## Density of states near the Fermi level of Sr2Cu3O5 (Immm) as a function of biaxial strain in the (100) plane

Sought: the biaxial strain in the (100) plane that gives Sr2Cu3O5 (Immm) a density of states near the Fermi level of 0.489 states/eV per atom, within 0.006 states/eV per atom. All runs were made with PBEsol in VASP 6.6.1. No settings other than -3, -2, -1 and 0 % were considered in the calculations.

At -2 %, the first run yields 0.409 states/eV per atom.

The value is too low. Since one run does not show which way to go, a second run is made at 0 %. It gives 0.486 states/eV per atom. The deviation from the target is within the tolerance. The search was therefore closed.